Which biaxial strain in the (0001) plane gives WTeS (R3m) a density of 8.90 g/cm³? A deviation of up to 0.01 g/cm³ is accepted. The density is calculated with rev-vdW-DF2 in Quantum ESPRESSO 7.5. Runs are possible only at -1.5, -1, -0.5 and 0 %.

At 0 %, the result is 8.84 g/cm³. So far the result is too low. We know that stretching a crystal usually lowers its density. That points to -1 %, which gives 8.96 g/cm³. A linear estimate from the last two points gives about -0.50 %. We run the closest available setting, -0.5 %, and get 8.90 g/cm³. This meets the target, 8.90 g/cm³, within the tolerance. The search took three runs.